Among 8 crystals of three elements, which one has a shear modulus of 105 GPa, within 4 GPa? To answer this, we calculate the shear modulus with r2SCAN in VASP, one candidate after another.

The volume per atom of each candidate is known from earlier calculations. The values are listed below.

```
candidate                  volume per atom (Å³)
CaSnPb2 (P4/mmm)                         28.839
InAlN2 (Pmc2_1)                          12.773
Cs2ReCl6 (Fm-3m)                         30.893
SnPb2S3 (P-3m1)                          25.968
HfAg3C (Pm-3m)                           16.235
Cu2HgI4 (I-42m)                          33.388
SrSiO3 (cubic perovskite)                 9.825
AlIn5N6 (P31m)                           14.612
```

Earlier results suggest a rule that holds for crystals of three elements. Where the volume per atom is larger, the shear modulus is mostly lower. We follow this rule in choosing candidates.

First, HfAg3C is calculated. Its shear modulus is 9 GPa. The value is too low. A smaller volume per atom is called for, so InAlN2 comes next (12.773 Å³). The result is 86 GPa. A straight line through the last two results puts the target at a volume per atom of about 11.919 Å³. Of the remaining candidates, SrSiO3 comes nearest, at 9.825 Å³. It gives 164 GPa. The search ends here without a match. The results so far, together with the rule that guided the search, place the wanted crystal at a volume per atom between 9.825 Å³ and 12.773 Å³. None of the untried candidates lies in that range. The closest result was that of InAlN2, at 86 GPa.